The formation energy of crystals that contain lanthanum: a screening

Among 11 crystals that contain lanthanum, we look for one that reaches a formation energy of −2.79 eV/atom, within 0.08 eV/atom, calculating each candidate with r2SCAN in the unnamed code.

The following table collects the volume per atom of the candidates, as earlier calculations give it.

| candidate | structure | volume per atom (Å³) |
|---|---|---|
| La2MnCoO6 | R-3 | 11.60 |
| LaAlGe | P-6m2 | 23.67 |
| La2Pd4As3P | Amm2 | 19.12 |
| La4MnS6O | P6_3mc | 22.41 |
| LaScO3 | R-3c | 13.29 |
| La2Ti3AuSi4 | P-4m2 | 19.72 |
| LaYSe3 | Pnma | 28.56 |
| LaTaSiGeO8 | I-4m2 | 12.19 |
| La2Si3N4O3 | P-42_1m | 12.96 |
| La2Al3In | Pmm2 | 25.43 |
| La3AlO | Pm-3m | 25.58 |

Among crystals that contain lanthanum, a larger volume per atom mostly goes with a higher formation energy, as earlier results show. The search uses this to choose its candidates.

The search starts with LaYSe3, whose formation energy comes out as −2.27 eV/atom.

A smaller volume per atom should bring the value down, so we try La3AlO (25.58 Å³) and find −1.46 eV/atom.

The value for La3AlO moves the wrong way. Clearly the volume per atom is not all that counts. Since the value is too high, we choose La2Pd4As3P, with a smaller volume per atom of 19.12 Å³. The calculation gives −1.02 eV/atom.

Here the rule of thumb fails: La2Pd4As3P moves away from the target, which shows that the volume per atom is only part of the picture. A smaller volume per atom should bring the value down, so we try La2MnCoO6 (11.60 Å³) and find −2.81 eV/atom.

The crystal thus fulfils the condition, and the search ends after four runs.